Target: a lattice parameter c of 7.9392 Å ± 0.0030 Å for GaAlAs2 (Cm), by adjusting the share of As replaced by P. Calculations: GFN1-xTB, tblite. Only the settings 0, 16.7, 66.7 and 83.3 % are available for runs.

The first run, at 0 %, gives 8.0379 Å. 66.7 % is tried next and gives 7.9378 Å. It was the only direction left, because the first run used an extreme setting and its value was too high.

This matches the target of 7.9392 Å within tolerance. The search stops after two runs. Exactly 7.9392 Å would need about 65.8 %, interpolated from the runs.